At which share of C replaced by N does the density of ZrC (rock salt) reach 7.145 g/cm³, within 0.030 g/cm³? PET-OMAD-S calculations in UPET 0.3.1 answer this. Only 0, 25, 50, 75 and 100 % are available as settings for the runs.

A first calculation at 25 % yields 6.910 g/cm³. That is too low, and one run does not show which way to go, so a second run follows at 75 %: 7.240 g/cm³. From a straight line through the last two points, the target lies at about 61 %. At 50 %, the nearest available setting, the run gives 7.076 g/cm³. Between the neighbouring settings 50 % and 75 % the result passes 7.145 g/cm³, yet both miss the tolerance. The nearer is 50 % at 7.076 g/cm³, and interpolating between them gives roughly 61 %.